Which of 9 crystals that contain gallium has a mean nearest-neighbour distance of 2.35 Å, within 0.01 Å, is examined here with CHGNet 0.3.0+D3(BJ) in the chgnet package, the mean nearest-neighbour distance being calculated for one candidate at a time. Each candidate's mean atomic mass, already known, is given in the table below.

| candidate | mean atomic mass (u) |
|---|---|
| Ga2SeS (P-3m1) | 62.6 |
| GaTe (P-6m2) | 98.7 |
| Ga2O3 (R-3c) | 37.5 |
| Ga2In6Se5S3 (P3m1) | 82.5 |
| GaSe (P-6m2) | 74.3 |
| Ba2YGaTe5 (Cmc2_1) | 119.0 |
| GaInS2 (P-3m1) | 62.2 |
| Al2GaAs2P (P3m1) | 50.8 |
| GaS (P-6m2) | 50.9 |

In earlier results for crystals that contain gallium, crystals with a higher mean atomic mass were mostly found to have a larger mean nearest-neighbour distance, and this was taken into account in choosing the next candidate.

The first candidate is GaInS2, for which a mean nearest-neighbour distance of 2.45 Å is obtained. To lower the result, a crystal with a lower mean atomic mass is selected: GaS (50.9 u). Its calculation yields 2.34 Å. The target of 2.35 Å is reached within the tolerance, and the search was completed after two runs with this crystal.